**Screening of crystals of space group Pm that contain phosphorus for maximum zone-centre phonon frequency without LO shift**

Which of 10 crystals of space group Pm that contain phosphorus has a maximum zone-centre phonon frequency without LO shift of 421.21 cm⁻¹, to within 5.00 cm⁻¹? To answer this, the maximum zone-centre phonon frequency without LO shift is calculated for individual candidates in turn, using PBEsol in the unnamed plane-wave code. The candidates and their bulk modulus, as obtained in earlier calculations, are listed in the table below.

```
candidate	bulk modulus (GPa)
Ga6Sb3As2P	60
Al2Ga4SbP5	77
Al2Ga4Sb3P3	64
Al6Sb3As2P	63
AlGaSbP	66
Al7GaP8	87
In6Sb3As2P	49
Ga7BP8	91
Al3Ga2InP6	82
Al2AsP	79
```

For crystals of space group Pm that contain phosphorus, earlier results indicate that the maximum zone-centre phonon frequency without LO shift is mostly higher where the bulk modulus is higher. This trend is used to select the next candidate.

The initial candidate is Al7GaP8, which gives 433.77 cm⁻¹.

To lower the result, the next crystal has a lower bulk modulus: Al3Ga2InP6, at 82 GPa. Its calculation gives 439.55 cm⁻¹.

Contrary to the rule of thumb, the result for Al3Ga2InP6 is further from the target than before. This shows that the bulk modulus is not all that matters, and the search goes on. With the result too high, a candidate with a lower bulk modulus is selected, namely Al2AsP at 79 GPa. It yields 428.29 cm⁻¹.

The linear estimate based on the last two results corresponds to a bulk modulus of approximately 77 GPa. The next candidate is therefore Al2Ga4SbP5, with 77 GPa, which gives 443.42 cm⁻¹.

Against the expected tendency, Al2Ga4SbP5 gives a result further from the target. The bulk modulus evidently does not determine the outcome on its own, and the search proceeds. Since the result exceeds the target, the next candidate should have a lower bulk modulus. This is AlGaSbP (66 GPa), which gives 420.45 cm⁻¹.

The target is met by AlGaSbP, at 420.45 cm⁻¹. In total, five runs were required.